# Finding the crystal among crystals of space group Fm-3m with the wanted band gap

The aim here is to find, among 12 crystals of space group Fm-3m, one with a band gap of 3.03 eV to within 0.09 eV. Each candidate gets its own LDA calculation in GPAW, one after the other. All geometries come from an earlier relaxation with r2SCAN. For guidance we have the mean atomic mass of all candidates, as follows:

| candidate | mean atomic mass (u) |
|---|---|
| Cs2CuPbBr6 | 101.6 |
| HfTiGe2O6 | 46.8 |
| Sr2ZrTiO6 | 41.0 |
| Tl2SnCl6 | 82.2 |
| InSn3 | 117.7 |
| HfTiF6 | 42.5 |
| CsRbCd2Br6 | 92.3 |
| Rb2NaRhF6 | 41.1 |
| Ba2NbFeO6 | 51.9 |
| Ba2GaOsO6 | 63.1 |
| ZrTiPb2O6 | 64.9 |
| Sr2NbAlO6 | 39.1 |

Among crystals of space group Fm-3m, a higher mean atomic mass has mostly gone with a smaller band gap in earlier results, so that is our guide here.

1. Our first calculation, for ZrTiPb2O6, gives 2.30 eV.
2. That is too low, so we moved to a crystal with a lower mean atomic mass: HfTiGe2O6, at 46.8 u. It gives 1.63 eV.
3. The rule of thumb did not hold for HfTiGe2O6, whose result is further from the target. Other factors besides the mean atomic mass play a part, so we keep going. Since we fell short, the next candidate is Sr2NbAlO6, whose mean atomic mass is lower at 39.1 u. It comes out at 2.99 eV.

That matches the target of 3.03 eV, so this crystal is our answer and the search is done.